Sought: the strain along [110] under uniaxial stress that gives HfN (rock salt) a volume per atom of 11.66 Å³ ± 0.01 Å³. Method: r2SCAN. Program: the unnamed code. Calculations are available only at -0.8, 0, +0.8 and +1.6 %.

Run 1: +0.8 %, result 11.62 Å³. The result is too low. The next setting, +1.6 %, was taken on the side indicated by the fact that stretching a crystal usually gives it more volume. It gave 11.66 Å³. This satisfies the tolerance for the target value 11.66 Å³, and the search ends after two runs.